At which thickness of a film with (010) faces does the minimum direct gap of Ge4Te2SeS (Cm) come to 1.18 eV, within 0.01 eV? Calculations with HSE06@PBE, run in GPAW, are used to find out. Structural relaxation was carried out separately, with PBEsol, before these values were calculated. The settings open to calculation are limited to 4, 6, 8 and 10 Å.

Starting at 6 Å, the result is 1.24 eV. This is too high, and a single run does not show which way to move, so a second run is made at 4 Å. It gives 1.29 eV.

This moved away from the target. A run on the other side, at 10 Å, gives 1.13 eV. The results at 6 Å and 10 Å bracket the target. A run at 8 Å, which lies between them, gives 1.18 eV. This meets the target within the tolerance, so the search is complete after four runs.